In this exercise, the pressure is varied until the minimum direct gap of CdS (zinc blende) equals 1.762 eV within 0.010 eV. The values are calculated with r2SCAN using VASP 6.6.1. The admissible settings for a run are 0, 2, 4 and 8 GPa. No other values can be treated.

At 0 GPa, the initial run gives 1.532 eV. The first run was placed at one end of the range of settings, and its result came out too low. Only settings on one side are left to try, so the search moves to 2 GPa, which gives 1.603 eV.

A straight line through the last two runs reaches the target at about 6.5 GPa. The nearest available setting is 8 GPa, which gives 1.768 eV. This lies within the tolerance of the target, and the search ends here after three runs.